Which of 8 crystals of space group Pna2_1 that contain nitrogen has a density of 4.75 g/cm³, within 0.09 g/cm³? We calculate the density one candidate at a time with LDA in VASP.

The following table gives the known mean atomic mass of each candidate.

| candidate | mean atomic mass (u) |
|---|---|
| ScBN2 | 21 |
| ScGaN2 | 36 |
| ZnSnN2 | 53 |
| ZnGeN2 | 42 |
| ZnSiN2 | 30 |
| MgGeN2 | 31 |
| ScInN2 | 47 |
| MgSiN2 | 20 |

To pick the next candidate, it helps that in earlier results for crystals of space group Pna2_1 that contain nitrogen, those with a higher mean atomic mass mostly had a higher density. To start, we calculate MgGeN2 and get 4.51 g/cm³. Below the target. ZnGeN2 has a higher mean atomic mass, 42 u, and gives 6.24 g/cm³. Being too high, this points towards a lower mean atomic mass. The candidate ScGaN2, with a mean atomic mass of 36 u, gives 4.80 g/cm³. That matches the target of 4.75 g/cm³, and the search ends after three runs.